Which of 17 crystals that contain magnesium has an elastic constant C33 of 126.09 GPa, to within 10.00 GPa? To answer this, the elastic constant C33 is calculated candidate by candidate with LDA, using SIESTA.

Earlier calculations provide the volume per atom for every candidate, and these values are collected in the table below.

```
candidate          volume per atom (Å³)
MgZnPI (P3m1)                      26.4
MgI2 (R-3m)                        32.4
MgSnSeC (R3m)                      21.5
Mg2PbP2 (P-4m2)                    21.3
MgScSe2I (I-4m2)                   28.0
Mg2SeS (P3m1)                      24.1
MgZnAsI (P3m1)                     27.9
MgBr2 (CdI2 type)                  25.2
Mg3ZnO4 (P4/mmm)                    9.2
MgCdTe2 (I-42d)                    32.4
Mg2ZnCdO4 (R-3m)                   10.0
MgSiN2 (P3m1)                      10.7
MgZn2SeS2 (I-4m2)                  20.7
MgHgS2 (P6_3mc)                    23.8
MgAgP (P-62m)                      16.8
MgCd2Se3 (P3m1)                    26.5
MgCdSe2 (P-4m2)                    26.7
```

Among crystals that contain magnesium, a larger volume per atom has in earlier results mostly gone together with a lower elastic constant C33. The search uses this to decide which candidate to try. The calculation for MgHgS2, the first candidate, yields 91.18 GPa. To raise the value toward the target, a crystal with a smaller volume per atom is chosen next: Mg2PbP2, at 21.3 Å³, which gives 129.98 GPa. That agrees with the target of 126.09 GPa closely enough, so this is the crystal in question, and the search stops.